The target is a change in volume per atom of 4.2 %, with a tolerance of 0.2 %. The candidates are 12 gallium-doped crystals. The change in volume per atom comes from PBE calculations in Quantum ESPRESSO, one crystal at a time. The distances to the site's neighbours of the candidates come from earlier calculations. They are as follows.

```
candidate,crystal structure,defect,mean distance to neighbours (Å)
SiGeN2O,Cm,"Ga-doped, cell of 30 atoms",1.890
MgZn4CdO6,P3m1,"Ga-doped, cell of 36 atoms",1.912
ZnAl6,R-3m,"Ga-doped, cell of 28 atoms",2.850
ZrMnO3,R3c,"Ga-doped, cell of 40 atoms",2.075
Sc3TiN4,Pm-3m,"Ga-doped, cell of 32 atoms",2.260
Sn5C3,P-43m,"Ga-doped, cell of 32 atoms",2.498
SiO2,P4_12_12,"Ga-doped, cell of 24 atoms",1.836
Si2N2O,Cmc2_1,"Ga-doped, cell of 30 atoms",1.886
CdPtF6,R-3,"Ga-doped, cell of 32 atoms",1.982
CaAg,Cmcm,"Ga-doped, cell of 24 atoms",3.112
MgZnF4,Cmmm,"Ga-doped, −2% biaxial strain in the (001) plane, cell of 24 atoms",2.107
SiC,P6_3mc,"Ga-doped, cell of 32 atoms",2.007
```

The choice is guided by earlier results for gallium-doped crystals. In these, a larger distance to the site's neighbours mostly comes with a smaller change in volume per atom.

1. The search starts with Ga-doped Si2N2O. The result is 2.5 %.
2. Below the target. The search turns to Ga-doped SiO2, whose distance to the site's neighbours is 1.836 Å, a smaller value. Its result is 4.3 %.

That is close enough to 4.2 %. This crystal is the one looked for.